Picking a crystal by its defect formation energy from among point defects in crystals that contain nitrogen

The task: find among 14 point defects in crystals that contain nitrogen one whose defect formation energy is 2.924 eV, within 0.300 eV. I worked through the candidates one at a time with PBE in VASP 6.6.1.

Here is the outward shift of the neighbours of each candidate, as found in earlier calculations.

<table>
<tr><th>candidate</th><th>crystal structure</th><th>defect</th><th>mean outward shift of neighbours (Å)</th></tr>
<tr><td>In2AsN</td><td>R3m</td><td>In-on-As antisite, cell of 28 atoms</td><td>-0.275</td></tr>
<tr><td>ScInN2</td><td>R-3m</td><td>N vacancy, cell of 27 atoms</td><td>0.021</td></tr>
<tr><td>Sc2AlN3</td><td>Immm</td><td>Al-on-Sc antisite, cell of 30 atoms</td><td>-0.075</td></tr>
<tr><td>GaIn5N6</td><td>P3m1</td><td>N vacancy (site 3 of 6), cell of 35 atoms</td><td>-0.066</td></tr>
<tr><td>ZrTiN2</td><td>P-6m2</td><td>N vacancy, cell of 35 atoms</td><td>0.052</td></tr>
<tr><td>Al3PN2</td><td>Imm2</td><td>P vacancy, cell of 29 atoms</td><td>-0.130</td></tr>
<tr><td>AlIn5N6</td><td>P3m1</td><td>In vacancy (site 2 of 5), cell of 35 atoms</td><td>0.208</td></tr>
<tr><td>Si3N4</td><td>P6_3/m</td><td>N vacancy (site 1 of 2), cell of 41 atoms</td><td>-0.080</td></tr>
<tr><td>GaAlN2</td><td>P3m1</td><td>Al vacancy, cell of 35 atoms</td><td>0.247</td></tr>
<tr><td>YAl2InN4</td><td>P-42m</td><td>Al-on-Y antisite, cell of 32 atoms</td><td>-0.255</td></tr>
<tr><td>Ga4P3N</td><td>P-43m</td><td>N vacancy, cell of 31 atoms</td><td>0.224</td></tr>
<tr><td>Si3Ge3N8</td><td>R3</td><td>Si-on-Ge antisite, cell of 28 atoms</td><td>-0.093</td></tr>
<tr><td>Y3Sc2AlN6</td><td>P2/m</td><td>N vacancy (next to 4 Sc and 2 Y), cell of 23 atoms</td><td>0.068</td></tr>
<tr><td>Hf7TiC4N4</td><td>Pmm2</td><td>N-on-C antisite (next to 4 Hf and 2 Ti), cell of 32 atoms</td><td>0.013</td></tr>
</table>

In earlier results for point defects in crystals that contain nitrogen, a larger outward shift of the neighbours is mostly paired with a higher defect formation energy. I used that pattern to decide which candidate to try.

I started with the N vacancy in Y3Sc2AlN6, which gives 3.293 eV. The value is too high, so the next candidate has a smaller outward shift of the neighbours: the N vacancy in ZrTiN2, at 0.052 Å, giving 2.784 eV. That meets the target of 2.924 eV, so this crystal is the one.